At what pressure does ZnS (wurtzite) reach a lattice parameter a of 3.8007 Å, to within 0.0060 Å? Calculations with PBE in Quantum ESPRESSO answer this. We can run calculations at 0, 2.5, 5 and 7.5 GPa and at no other settings.

We start at 0 GPa, which gives 3.8421 Å. As pressure usually shortens the lattice parameters, and the result so far is too high, 5 GPa is tried next. It yields 3.7604 Å. From a straight line through the last two runs, the target should lie near 2.5 GPa. A run at 2.5 GPa, the nearest setting on offer, gives 3.7983 Å. This meets the target of 3.8007 Å within the tolerance, so no further runs are needed.